# Finding the biaxial strain in the (0001) plane for a target density in Li2AgHF2 (P-3m1)

The task is to find the biaxial strain in the (0001) plane that gives Li2AgHF2 (P-3m1) a density of 4.466 g/cm³. The result may differ from the target by 0.008 g/cm³. Each run uses PBE+D3(BJ) in CP2K 2026.2. Runs can be carried out at -2.25, -1.5, -0.75 and 0 % and at no other settings.

We begin with a run at 0 %. This gives 4.420 g/cm³.

The last value was too low. It is known that stretching a crystal usually lowers its density. We therefore try -0.75 %. With this setting the result is 4.471 g/cm³.

This is within the tolerance of the target. The search stops here.